The search seeks, among 9 crystals that contain phosphorus, one with a minimum optical phonon frequency of 285.97 cm⁻¹ to within 8.00 cm⁻¹, calculating each candidate in turn with r2SCAN in the unnamed code.

For each candidate, the volume per atom from earlier calculations is as follows.

```json
[
  {"candidate": "CdSiP2 (I-42d)", "volume per atom (Å³)": 21.2},
  {"candidate": "Ag5PS4Cl2 (Amm2)", "volume per atom (Å³)": 21.5},
  {"candidate": "Al6SbAs3P2 (P3m1)", "volume per atom (Å³)": 23.1},
  {"candidate": "Ga4SbAs2P (R3m)", "volume per atom (Å³)": 23.6},
  {"candidate": "B2PN (Pmn2_1)", "volume per atom (Å³)": 8.7},
  {"candidate": "Ga4SbAsP2 (I-42m)", "volume per atom (Å³)": 22.8},
  {"candidate": "Ga2In3P5 (Imm2)", "volume per atom (Å³)": 23.4},
  {"candidate": "ZnSnP2 (P-4m2)", "volume per atom (Å³)": 22.6},
  {"candidate": "B2PN (P3m1)", "volume per atom (Å³)": 8.8}
]
```

Candidates are selected according to a trend among crystals that contain phosphorus: earlier results show that a larger volume per atom mostly goes with a lower minimum optical phonon frequency. For Ga4SbAsP2, the first candidate, the minimum optical phonon frequency comes out as 85.50 cm⁻¹. To raise the result, B2PN (P3m1), with a smaller volume per atom of 8.8 Å³, is calculated next: 286.31 cm⁻¹. This crystal meets the criterion, and the search concludes after two runs.